The search covers 11 crystals of space group C2/m. Goal: a band gap of 4.406 eV, within 0.200 eV. Each candidate is run separately with LAK in VASP. Earlier calculations give the mean nearest-neighbour distance of each candidate:

| candidate | mean nearest-neighbour distance (Å) |
|---|---|
| Ti2SiGeO8 | 1.8522 |
| Ba2BiSbO6 | 2.1916 |
| Ti2SiGe | 2.6294 |
| Li5TaO5 | 1.9688 |
| Li5TaS5 | 2.4562 |
| TiSi3O8 | 1.7884 |
| Mg2P2O7 | 1.6200 |
| Al3Cu | 2.6947 |
| Mg2As2O7 | 1.7557 |
| Sc2Ge2O7 | 1.8148 |
| NbAs2 | 2.6380 |

For crystals of space group C2/m, a larger mean nearest-neighbour distance has mostly come with a smaller band gap in earlier results, and the choice uses this.

1. A first run on Ti2SiGeO8 returns a band gap of 1.697 eV.
2. Too low. A crystal with a smaller mean nearest-neighbour distance comes next: Mg2P2O7, at 1.6200 Å. It gives 6.362 eV.
3. Joining the last two results by a straight line points to a mean nearest-neighbour distance of roughly 1.7174 Å. Mg2As2O7 lies nearest with 1.7557 Å and yields 4.291 eV.

That matches 4.406 eV within the tolerance, so this is the crystal.